### Which of the crystals of space group P3m1 has the maximum zone-centre phonon frequency without LO shift I am after

Question for this entry: which of the 13 crystals of space group P3m1 reaches a maximum zone-centre phonon frequency without LO shift of 206.03 cm⁻¹ (within 20.00 cm⁻¹)? Each candidate gets its own PBE calculation in CP2K 2026.2.

The bulk modulus for every candidate is known from previous runs. Here they are:

| candidate | bulk modulus (GPa) |
|---|---|
| ScInN2 | 130 |
| AlGaSbP | 55 |
| Sn2PbC3 | 103 |
| GaAlP2 | 79 |
| Si2Ge2PbC | 71 |
| B3SbAsP | 122 |
| Cd2SeS | 49 |
| Al2InBi3 | 36 |
| ZnCd2S3 | 56 |
| GaIn2Sb3 | 39 |
| Ge2PbC3 | 126 |
| Cd2AsCl | 25 |
| Si4GeC | 97 |

For crystals of space group P3m1, earlier results suggest that when the bulk modulus is higher, the maximum zone-centre phonon frequency without LO shift is mostly higher as well. That guides my next pick.

Candidate 1 is B3SbAsP. Result: 759.77 cm⁻¹. To bring the value down I chose Cd2AsCl, whose bulk modulus of 25 GPa is lower. Its result is 198.66 cm⁻¹. Close enough to 206.03 cm⁻¹. This is the one.